Picking one of the crystals of space group R32 by its mean nearest-neighbour distance

The task is to find which of 13 crystals of space group R32 reaches a mean nearest-neighbour distance of 2.0090 Å ±0.0200 Å. Candidates are run one by one with MACE-MPA-0 in MACE 0.3.16.

The table gives the mean atomic mass, known beforehand for all candidates.

| candidate | mean atomic mass (u) |
|---|---|
| Ta2NbN3 | 83 |
| SrHf3O6 | 72 |
| PtRh2 | 134 |
| LaScAl2O6 | 33 |
| CaHfRu2O6 | 52 |
| VAlO3 | 25 |
| Cr3Mo3Si2 | 63 |
| SrAl2PbO6 | 44 |
| GaCu3O3 | 44 |
| CrBiO3 | 62 |
| LaCr2BO6 | 35 |
| YSc2TiO6 | 32 |
| Ta3CN2 | 97 |

Earlier results for crystals of space group R32 show that a higher mean atomic mass mostly goes with a larger mean nearest-neighbour distance, which guides the choice here. First up: PtRh2, giving 2.7243 Å. Since the value is too high, the next candidate is SrAl2PbO6, whose mean atomic mass is lower (44 u). Result: 2.0158 Å. So this one matches 2.0090 Å, and the search ends here.